### Locating the share of Be replaced by Mg at which BeTe (zinc blende) attains a prescribed maximum zone-centre vibration frequency

For BeTe (zinc blende), the aim is to find the share of Be replaced by Mg at which the maximum zone-centre vibration frequency comes to 548.2 cm⁻¹ within 10.0 cm⁻¹. Calculations with PBEsol, carried out in VASP, settle the matter. Runs are possible at no settings other than 0, 25, 75 and 100 %, so the question can be answered only to within the spacing of this set.

We begin at 100 %, where the calculation gives 280.7 cm⁻¹. The search began at an end of the available settings, where the result proved too low. With every remaining option on the opposite side, the natural next step was 75 %, and it produced 409.9 cm⁻¹.

Taking the last two results as lying on a straight line gives an estimate of about 48 % for the target. The closest setting available is 25 %, where the calculation gives 483.6 cm⁻¹. The direction was right but the step too small, so the next run is made further on, at 0 %, and gives 542.5 cm⁻¹. With this value inside the tolerance, the search comes to an end.